The question addressed is which biaxial strain in the (001) plane brings the minimum direct gap of ZrHfO4 (P-4m2) to 3.377 eV, within 0.050 eV. Answers are obtained from PBEsol calculations carried out in VASP. Calculations are available only at the following settings: 0, +1.5, +3 and +4.5 %.

The search begins at +3 %, where the result is 3.674 eV. This is above the target, and a single run does not show in which direction to move. A second run is therefore made at +4.5 %, giving 3.369 eV.

With this result inside the tolerance, the search is complete after two runs. Exactly 3.377 eV would, by interpolation between the runs, correspond to a setting of about +4.46 %.